## Determination of the biaxial strain in the (010) plane at which GeSnSe2 (Pmn2_1) reaches a specified volume per atom

The question addressed here is what biaxial strain in the (010) plane gives GeSnSe2 (Pmn2_1) a volume per atom of 23.92 Å³, within 0.04 Å³. It is answered by a sequence of LDA calculations in SIESTA 5.4.2. Calculations are available only at the following settings: -2.25, -1.5, -0.75 and 0 %.

The search begins at 0 %, where the result is 24.20 Å³.

So far the result is too high. It is known that stretching a crystal usually gives it more volume. The search therefore moves to -1.5 %, which yields 23.68 Å³.

The straight line defined by the last two runs meets the target at approximately -0.81 %. The next run is therefore made at -0.75 %, the nearest available setting, giving 23.94 Å³.

The deviation from the target is within the tolerance, and the search stops here.